The aim is to find, among 15 films that contain lanthanum, a crystal with a density of states near the Fermi level of 0.90 states/eV per atom, to within 0.07 states/eV per atom. Each candidate is calculated in turn with PBEsol in Quantum ESPRESSO.

Earlier calculations give the mean nearest-neighbour distance of each candidate:

```
candidate        crystal structure                     film  mean nearest-neighbour distance (Å)
BaSr2La3(11-20)                  –  12 Å, Ba at the surface                               3.5882
KLaNb2O6(100)                I-42m                   11.3 Å                               2.0823
LaRh2B2C(100)               I4/mmm                    7.7 Å                               1.8989
LaNi2Si(11-20)                R-3m                    4.0 Å                               2.4064
LaTiO3(001)                   Pnma                    5.5 Å                               2.0060
LaY(0001)                        –  11 Å, La at the surface                               3.5037
LaMg2Ni(001)                  Cmcm                    8.2 Å                               2.7178
LaSn2(100)                    Cmmm                    6.8 Å                               3.2170
LaNiPtSi2(100)                I4mm                    8.3 Å                               2.4834
LaZnNi(10-10)                P-62m                   12.3 Å                               2.6554
SrLa(10-10)                      –   7 Å, La at the surface                               3.7297
LaInPt(10-10)                P-62m                   13.2 Å                               2.8742
LaYS2(001)                       –  11 Å, La at the surface                               2.7384
La2InNi2(100)               P4/mbm                    7.5 Å                               2.5758
La3Mg(111)              Cu3Au type                   11.6 Å                               3.4334
```

Among films that contain lanthanum, a larger mean nearest-neighbour distance has mostly gone with a higher density of states near the Fermi level in earlier results. This guides which candidate I try next.

1. The first candidate is LaNiPtSi2(100), and its density of states near the Fermi level comes out as 0.57 states/eV per atom.
2. Since the value falls short, I move to a larger mean nearest-neighbour distance and choose LaYS2(001) (2.7384 Å). The result is 0.47 states/eV per atom.
3. Against the rule of thumb, LaYS2(001) moved the value away from the target. The mean nearest-neighbour distance does not decide everything. Since the value falls short, I move to a larger mean nearest-neighbour distance and choose LaSn2(100) (3.2170 Å). The result is 0.94 states/eV per atom.

This crystal fits the requirement. Search complete.